Here the share of Cu replaced by Ag is varied until the density of states near the Fermi level of CuRu (R-3m) lies within 0.01 states/eV per atom of 1.18 states/eV per atom. Every run uses PBEsol and the program GPAW 26.7.0. We are restricted to the settings 0, 25, 50, 75 and 100 %, since runs are possible at these and at no others.

The opening run is made at 100 %, and it returns 1.26 states/eV per atom. The opening run, at an extreme setting, gave too high a value. That leaves settings on a single side. Next is 50 %, with a result of 1.17 states/eV per atom. The value is now close enough to 1.18 states/eV per atom, and no further runs are needed. By interpolation between the runs made, the value would equal 1.18 states/eV per atom at roughly 55.6 %.